The gap between filled and empty levels of Ta2O5 (Cmmm) is to be brought to 0.17 eV, within 0.10 eV, by choosing the share of O replaced by N. Calculations use PBE in GPAW 26.7.0. Only the settings 0, 5, 10 and 20 % are available for calculation.

Starting at 10 %, the result is 0.93 eV. This value is too high. One run does not show which way to move, so a second run is made at 20 %. It gives 0.21 eV. This is within the tolerance. The search is complete.